## Share of Ga replaced by Al needed for a given mean nearest-neighbour distance in Ga4As3N (I-42m)

Which share of Ga replaced by Al gives Ga4As3N (I-42m) a mean nearest-neighbour distance of 2.192 Å, within 0.005 Å? Runs with PBE in VASP settle it. Runs are possible only at the following settings: 0, 25, 50, 75 and 100 %.

The first run, at 0 %, gives 2.201 Å. Starting at the extreme setting left a value that is too high. Every remaining setting lies on one side. The next run uses 50 % and gives 2.170 Å.

A straight line through the two latest runs points to about 15 %. The run at 25 %, closest to it, gives 2.177 Å. No available setting reaches 2.192 Å within the tolerance. The results for 0 % and 25 %, which are neighbours, enclose it. Of these, 0 % is closer, giving 2.201 Å. Drawing a straight line between them, the target is met near 9 %.